At which biaxial strain in the (001) plane does the density of ScInSe3 (I-4m2) reach 4.887 g/cm³, within 0.020 g/cm³? Calculations with PET-OMAD-S in UPET answer this. We can compute the crystal only at -3, -1.5, 0, +1.5 and +3 %.

Starting at 0 %, we get 5.108 g/cm³. So far the result is too high, and physics points the way: stretching a crystal usually lowers its density. The search therefore tries +3 % and obtains 4.881 g/cm³. The value falls inside the tolerance around the target, which ends the search after two runs.